Search over biaxial strain in the (0001) plane for the Fermi velocity of CoNi3 (R-3m)

The aim is the biaxial strain in the (0001) plane at which CoNi3 (R-3m) has a Fermi velocity of 2.72 ×10⁵ m/s, within 0.02 ×10⁵ m/s. Runs with PBEsol in FLEUR MaX-R8.1 are used to find it. Runs are available only at -1.5, 0, +1.5 and +3 %.

The run at 0 % comes first and gives 2.96 ×10⁵ m/s. The value is above the target. To find the direction, a second run is made at +3 %, giving 2.72 ×10⁵ m/s. The target is reached at +3 %, with 2.72 ×10⁵ m/s. In total, two runs were needed.